We have 14 crystals that contain chlorine and want one whose electronic permittivity is 3.515, give or take 0.080. We calculate the electronic permittivity for one candidate after another with r2SCAN in the unnamed plane-wave code. We don't relax the structures in these runs. That step uses PBEsol, a different method, and happens first. From earlier calculations we already have the band gap of each candidate, and we put them in a table.

```
candidate              band gap (eV)
Ca2NCl (R-3m)                    2.7
NaCl (rock salt)                 6.0
AgCl (rock salt)                 1.5
Na2ClF (R-3m)                    5.0
Ca2ClF3 (R3m)                    6.7
NaAgCl2 (P4/mmm)                 1.9
NaLiAg2Cl4 (Pmm2)                2.6
Na2Li2AgBr2Cl3 (Imm2)            3.6
LiAgCl2 (Pmmn)                   2.8
NaAgCl2 (Pmmn)                   2.8
Ca4BrClF6 (Pm)                   5.7
CsPbCl3 (R3m)                    2.3
Sr2ClF3 (R3m)                    6.6
Li4AgBr2Cl3 (Immm)               3.6
```

Earlier results for crystals that contain chlorine show that those with a larger band gap mostly have a lower electronic permittivity. We use that to pick which candidate to try.

Our first calculation, for AgCl, gives an electronic permittivity of 4.690.

That lands too high. We choose Na2Li2AgBr2Cl3, which has a larger band gap of 3.6 eV, and get 3.086.

That lands too low. We choose NaLiAg2Cl4, which has a smaller band gap of 2.6 eV, and get 3.475.

We hit the target with NaLiAg2Cl4, at 3.475, after three runs.